We look for an ionisation energy of 5.67 eV, within 0.10 eV, among 12 films that contain magnesium. Each candidate is calculated in turn with LDA in GPAW 26.7.0. Before these calculations, the structures had been relaxed with PBEsol.

The band gap of each candidate is known from earlier calculations:

```
candidate        crystal structure                     film  band gap (eV)
MgWO4(001)                    P2/c                    9.9 Å          3.119
Mg4CdO5(10-10)                   –  14 Å, Cd at the surface          1.427
MgSnO2(010)                 P2_1/m                    7.0 Å          1.695
MgO(10-10)                       –  14 Å, Mg at the surface          2.775
Mg3H2Cl4(100)               I4/mmm                   14.6 Å          3.673
Mg2BrCl3(11-20)              P-6m2                   10.8 Å          2.541
Mg2Sn(110)            antifluorite                    9.5 Å          0.281
CaMgO4(001)                 P2_1/c                    7.7 Å          2.948
MgCdTe2(110)                 I-42d                   11.4 Å          1.776
MgGeN2(11-20)                 P3m1                    9.6 Å          0.840
MgZnSe2(11-20)                P3m1                    4.1 Å          2.985
MgSiAs2(110)                 I-42d                   10.5 Å          0.896
```

Earlier results for films that contain magnesium show that those with a larger band gap mostly have a higher ionisation energy. This guides the choice of the next candidate.

First calculated: MgSnO2(010), giving 4.91 eV.

Too low, so a larger band gap is wanted next. Mg2BrCl3(11-20), with 2.541 eV, gives 6.70 eV.

Through the last two results a straight line suggests a band gap near 2.054 eV. MgCdTe2(110), at 1.776 eV, is the nearest of the remaining candidates and gives 5.74 eV.

This crystal is the one that was looked for, so the search stops here.